This entry identifies which of 12 crystals that contain lead has a Fermi velocity of 10.24 ×10⁵ m/s, within 0.30 ×10⁵ m/s. It calculates the Fermi velocity for one candidate at a time with r2SCAN in the unnamed plane-wave code. The table below lists the volume per atom for each candidate, taken from earlier calculations.

| candidate | structure | volume per atom (Å³) |
|---|---|---|
| VPbO2 | R-3m | 14.484 |
| ZnPb | Pmma | 24.538 |
| PbTe | CsCl type | 31.707 |
| FePbO2 | P4/mmm | 14.090 |
| NiPbC | half-Heusler | 15.481 |
| TaPbSe2 | P-6m2 | 24.481 |
| ZnPbSeS | P4/mmm | 23.396 |
| LiPd2Pb | Heusler | 16.643 |
| GePb | NiAs type | 26.418 |
| Fe2CoPb | F-43m | 14.213 |
| SnPb | I-4m2 | 30.036 |
| FeCo2Pb | Heusler | 14.015 |

The search relies on a trend from earlier results for crystals that contain lead: where the volume per atom is larger, the Fermi velocity is mostly higher as well. A calculation for ZnPbSeS, the first candidate, gives a Fermi velocity of 7.76 ×10⁵ m/s. The value is too low, so GePb, with a larger volume per atom of 26.418 Å³, comes next and gives 10.25 ×10⁵ m/s. With this match, the search concludes after two runs.